HfSi2O6 (C222): determination of the pressure required for a specified mean nearest-neighbour distance

The task is to find the pressure at which the mean nearest-neighbour distance of HfSi2O6 (C222) reaches 1.6495 Å, to within 0.0020 Å. Calculations with SevenNet-0 in SevenNet 0.13.0 are used to answer it. Calculations can only be run at the following settings: 0, 4, 8 and 12 GPa.

The initial run was made at 0 GPa and gave 1.6645 Å.

The result stands too high, and pressure usually brings the atoms closer together. On that basis 4 GPa is chosen next and gives 1.6505 Å. That is close enough to the target, and the search stops at this point.